### Screening crystals with the Heusler structure for a given density of states near the Fermi level

A density of states near the Fermi level of 0.39 states/eV per atom, within 0.01 states/eV per atom, is sought among 8 crystals with the Heusler structure. Candidates are calculated one after another with LDA (VWN)+SOC in FLEUR. Before the calculations, all structures were relaxed with PBEsol.

The table below gives the known mean atomic mass of every candidate.

```
candidate  mean atomic mass (u)
ZrInCu2                      83
MgScAg2                      71
TiNi2Sn                      71
ScInAg2                      94
ZrInAu2                     150
ZrInNi2                      81
ScAlAg2                      72
ScGaAg2                      83
```

In crystals with the Heusler structure, the mean atomic mass and the density of states near the Fermi level mostly move in opposite directions, as earlier results show. Those with a higher mean atomic mass thus tend to have a lower density of states near the Fermi level. This guided the search.

1. The first calculation, for TiNi2Sn, gives 0.65 states/eV per atom.
2. This is too high. A crystal with a higher mean atomic mass is next. This is ScInAg2, with a mean atomic mass of 94 u. It gives 0.39 states/eV per atom.

This crystal is the one sought. The search needed two runs in total.